# Search among crystals of four elements for a target minimum direct gap

Which of 13 crystals of four elements has a minimum direct gap of 1.070 eV, within 0.080 eV? The minimum direct gap is calculated for one candidate at a time, with PBEsol in GPAW with local orbitals. Relaxation of the crystal structures had been carried out with r2SCAN in advance.

For all candidates, the mean atomic mass is known beforehand. The values are listed below.

```
candidate    structure  mean atomic mass (u)
GeSn2Te2Se        P3m1                 107.4
Zr2Hf2SeS7          Cm                  70.2
Si2SnCO8            C2                  26.2
ZnCu2GeS4          I-4                  49.2
SrGaSiH           P3m1                  46.6
MgZnHgTe3         Imm2                 112.2
Mg2Cd2Te3Se         Cm                  91.9
GeAs2Te2S2          Cm                  77.4
Hf2SiSnO8         Imm2                  52.6
Ga2InAsP2        I-4m2                  65.2
Hf2Sn2SeS7          Cm                  74.8
LiGa2CuSe4         I-4                  65.7
Ca2TaBiO6        Fm-3m                  56.6
```

Earlier results for crystals of four elements show that those with a higher mean atomic mass mostly have a smaller minimum direct gap. This was used to guide the choice of candidates. The first candidate is Hf2SiSnO8, and its minimum direct gap comes out as 2.358 eV. The last value lies above the target. Moving to a higher mean atomic mass, Mg2Cd2Te3Se (91.9 u) is calculated, and 1.115 eV is obtained. The target 1.070 eV is thereby met, so this crystal was taken as the one looked for.